Among 16 crystals of space group Cm, one with a heat capacity at 300 K of 18.8 J/(K·mol of atoms) is sought. The tolerance is 0.2 J/(K·mol of atoms). Candidates are calculated one after another with PBEsol in VASP.

Previous calculations provide the mean nearest-neighbour distance of all candidates. The table below lists them.

| candidate | mean nearest-neighbour distance (Å) |
|---|---|
| Na2In2Se3S | 2.7643 |
| Ga3InN4 | 1.9667 |
| Cd4Se3S | 2.5838 |
| ZnCdSe2 | 2.4930 |
| Y2Tl2Te3S | 2.9863 |
| Mg6BiAs3 | 2.6782 |
| AlIn3N4 | 2.0208 |
| ScGa3N4 | 1.9609 |
| Ba2Mg4Sb3As | 2.9186 |
| Al2GaPN2 | 1.9825 |
| Cd4SeS3 | 2.5396 |
| Ca2Mg3CdSb4 | 2.9168 |
| Cd4Te3S | 2.6726 |
| Mg2TeSe | 2.6318 |
| In3SbAsP | 2.6107 |
| ZnCd3Se4 | 2.5405 |

Among crystals of space group Cm, a larger mean nearest-neighbour distance mostly goes with a higher heat capacity at 300 K. The search uses this to pick candidates.

Candidate 1 is Al2GaPN2, with a heat capacity at 300 K of 18.4 J/(K·mol of atoms).

Too low a value calls for a larger mean nearest-neighbour distance. The next candidate is AlIn3N4, at 2.0208 Å. The result is 18.8 J/(K·mol of atoms).

The result matches the target of 18.8 J/(K·mol of atoms) within the tolerance. The search ends with this crystal.